Determination of the thickness of a film with (10-10) faces that gives NbW2 (CdI2 type) a prescribed mean nearest-neighbour distance

The aim is to establish the thickness of a film with (10-10) faces for which the mean nearest-neighbour distance of NbW2 (CdI2 type) lies within 0.009 Å of 2.650 Å. To this end, runs at several settings were made with r2SCAN in VASP. The available settings are restricted to 3.9, 7.8, 11.7 and 15.6 Å, and no intermediate values can be computed.

At 3.9 Å, the starting point, the result is 2.497 Å.
The next run uses 11.7 Å and gives 2.655 Å. It was chosen because the first run, at a setting at one end of the range, had given a value that was too low, which left only settings on one side.
The result is thus close enough to the target, and the search is complete after two runs.